Dependence of the maximum zone-centre phonon frequency without LO shift of GaP (zinc blende) on biaxial strain in the (110) plane

The question is at which biaxial strain in the (110) plane the maximum zone-centre phonon frequency without LO shift of GaP (zinc blende) comes to 365.4 cm⁻¹ to within 0.8 cm⁻¹. It is answered by calculations with LDA in CP2K 2026.2. Only the settings -2, -1, 0, +1 and +2 % are available for the calculations.

The first run is made at 0 % and gives 367.6 cm⁻¹. The result lies above the target. A single run cannot indicate the direction of change, so a second is made at +2 %, returning 359.6 cm⁻¹. A straight line through the last two runs reaches the target at about +0.6 %. The nearest available setting is +1 %, which gives 363.6 cm⁻¹. The search ends without a match. Settings 0 % and +1 % are adjacent, and their results bracket the target of 365.4 cm⁻¹, yet both fall outside the tolerance. The closest is +1 %, giving 363.6 cm⁻¹. Linear interpolation between them places the target at about +0.6 %.